This section describes a search for the pressure that brings the effective electron mass of Sc2ZrPbO6 (R32) to 0.651 mₑ, within a tolerance of 0.005 mₑ. All runs used PBEsol in VASP. The setting can take only the values 0, 4, 8, 12 and 16 GPa, and no other values were available for the calculations.

We started at 0 GPa, which gives 0.745 mₑ. Because the first run was made at an extreme setting and its value came out too high, the search can move in one direction only. With 4 GPa, the result is 0.719 mₑ.

The linear estimate based on the last two runs is about 14.5 GPa. At 16 GPa, the nearest setting available, the result is 0.650 mₑ. This is within the tolerance, so the search is complete.